Here, 12 crystals that contain selenium are candidates for a transverse speed of sound of 2.334 km/s, with a tolerance of 0.060 km/s. Their transverse speeds of sound are calculated singly with PBEsol, run in the unnamed plane-wave code, until one fits.

The mean atomic mass is already known for each candidate and is listed in the following table.

| candidate | mean atomic mass (u) |
|---|---|
| PtSe (P4_2/mmc) | 137 |
| Sr5TeSe4 (I4/m) | 88 |
| In2CuAsSe2 (I-4m2) | 88 |
| Zn2In2Se3S (P4/mmm) | 79 |
| Mg6SeS5 (P-62m) | 32 |
| Zn2AlAgSe2S2 (Fmm2) | 61 |
| ZnAl4As4Se (R3m) | 55 |
| CdCu2SnSe2S2 (Fmm2) | 73 |
| ZnHg3Se4 (Cm) | 123 |
| MgPb2SeS2 (P-3m1) | 97 |
| Cu2HgSiTeSeS2 (Cm) | 78 |
| Sn5Te4Se (I4/mmm) | 118 |

Earlier results for crystals that contain selenium show that those with a higher mean atomic mass mostly have a lower transverse speed of sound, and this guides the choice among the candidates.

For Cu2HgSiTeSeS2, the first crystal examined, the result is 2.021 km/s. The last result lies below the target, which points to a crystal with a lower mean atomic mass. Zn2AlAgSe2S2, at 61 u, produces 2.325 km/s. With this value close to 2.334 km/s, the search has found its crystal after two runs.